At which pressure does the density of La2ScAlO6 (P4/mmm) reach 6.214 g/cm³, within 0.010 g/cm³? We answer this with PBEsol calculations in VASP. Runs can be performed at 0, 1.5, 3 and 6 GPa, but not at any intermediate setting.

The first calculation, at 1.5 GPa, yields 6.258 g/cm³. So far the value is too high. We know that pressure raises the density, so the search continues with 0 GPa and obtains 6.208 g/cm³. This lies within the tolerance, which completes the search.